# TiWO4 (Cmmm): adjusting biaxial strain in the (010) plane to obtain a required density of states at the Fermi level

For TiWO4 (Cmmm), the question is which biaxial strain in the (010) plane yields a density of states at the Fermi level of 0.61 states/eV per atom, within 0.01 states/eV per atom. The answer is sought through r2SCAN calculations performed with the unnamed code. Prior to these calculations, all structures were relaxed using PBE. Calculations are available only at the following settings: -2, -1, 0, +1 and +2 %.

A first calculation is made at +2 %, with the result 0.67 states/eV per atom. An extreme setting was used for the first run, and the resulting value exceeded the target. The remaining settings all lie on one side of it. Of these, +1 % came next and gave 0.64 states/eV per atom. The straight line through the previous two results meets the target at about 0.0 %. Taking the nearest available setting, 0 %, the value obtained is 0.61 states/eV per atom. The value is sufficiently close to the target of 0.61 states/eV per atom, and the search is complete after three runs.